# Setting the band gap of Sc2Ge2Te5 (P-3m1) through adjustment of the strain along [1-100] under uniaxial stress

For Sc2Ge2Te5 (P-3m1), the strain along [1-100] under uniaxial stress is sought at which the band gap equals 0.525 eV within 0.020 eV. The search uses PW91 as implemented in SIESTA 5.4.2. Note on method: the structures were relaxed with rev-vdW-DF2 ahead of, and independently of, the calculations reported here. Calculations can be run only at the following settings: -4.5, -3, -1.5 and 0 %.

At 0 %, the starting point, the result is 0.629 eV. The first run was made at one end of the range of settings, and its value came out too high. Only settings on one side of it therefore remain, so −3 % was run next, giving 0.408 eV. A straight line through the last two runs reaches the target at about −1.4 %. The nearest available setting is −1.5 %, which gives 0.527 eV. This run, at −1.5 %, gives 0.527 eV, which is close enough to 0.525 eV. The search took three runs.